Exercise: a search through crystals that contain oxygen for a chosen effective hole mass

Using PBEsol in SIESTA, we look for a crystal with an effective hole mass of 0.774 mₑ, within 0.050 mₑ, among 11 crystals that contain oxygen. The candidates are calculated one by one. Before these calculations, all structures were relaxed with HSE06. Earlier calculations give the minimum direct gap of each candidate, listed in the table below.

| candidate | structure | minimum direct gap (eV) |
|---|---|---|
| Ba3SnO4 | Amm2 | 2.356 |
| SrSiO3 | cubic perovskite | 3.588 |
| Ba2TaAlO6 | Fm-3m | 3.561 |
| ScTaPb2O6 | I4/m | 2.371 |
| ScNbO4 | I4_1/a | 3.588 |
| HfSiO4 | I4_1/amd | 5.620 |
| Ba2TaAsO6 | Fm-3m | 2.291 |
| Si2N2O | Cmc2_1 | 5.149 |
| NbBiO4 | P2/c | 2.168 |
| NbBiO4 | I4_1/a | 3.090 |
| Sr3Al2O6 | I4/mmm | 2.139 |

For crystals that contain oxygen, a larger minimum direct gap mostly goes with a larger effective hole mass, according to earlier results. This helps us decide which candidate to try.

The first candidate is HfSiO4, and its effective hole mass comes out as 2.215 mₑ. Too high. Next is Ba3SnO4, whose minimum direct gap is smaller, at 2.356 eV. Its result is 0.685 mₑ. A linear estimate gives a minimum direct gap of about 2.546 eV for the target. The nearest remaining candidate is ScTaPb2O6 (2.371 eV), which gives 0.756 mₑ. This lies within the tolerance of the target, so we have found our crystal.